The question is which of 14 crystals that contain silicon has a maximum instantaneous d-shell moment of 0.8 μB, within 0.1 μB. We calculate the maximum instantaneous d-shell moment with PBEsol+DMFT in w2dynamics 1.1.5 on the bands of Quantum ESPRESSO 7.5, one candidate at a time. Just so it's clear, the relaxation of the structures was done earlier, with PBEsol. The calculations assume a paramagnet at 600 K. From earlier calculations, we already know the maximum lasting d-shell moment of each candidate:

```
candidate             max. lasting moment of a d shell (μB)
Mn3Si (Fm-3m)                                         2.217
MnCo2Si (Heusler)                                     3.275
V4Fe7RhSi4 (P-43m)                                    0.650
TiVSi4 (F222)                                         0.135
TiMnCo4Si2 (P4/nmm)                                   3.277
ZnFe2Co4Si (P4/mmm)                                   2.534
Pd2Si (antifluorite)                                  0.020
NbSi3O8 (Cmmm)                                        0.209
CdCo6Hg2Si3 (Cmmm)                                    0.193
Mn4SiGe3 (R3)                                         0.945
MnRh2Si (I4/mmm)                                      3.766
InFe6Si (R-3m)                                        2.290
VSi2 (Fddd)                                           0.181
Fe6SiGeB (P-6)                                        1.512
```

So for crystals that contain silicon, the earlier results suggest a rule: when the maximum lasting d-shell moment is larger, the maximum instantaneous d-shell moment is mostly larger too. We use that to pick candidates.

The first candidate is NbSi3O8, which gives 1.5 μB. Too high. We go to a smaller maximum lasting d-shell moment and take Pd2Si, whose maximum lasting d-shell moment is 0.020 μB. That gives 0.8 μB. This is close enough to the target of 0.8 μB, so the search can stop with this crystal.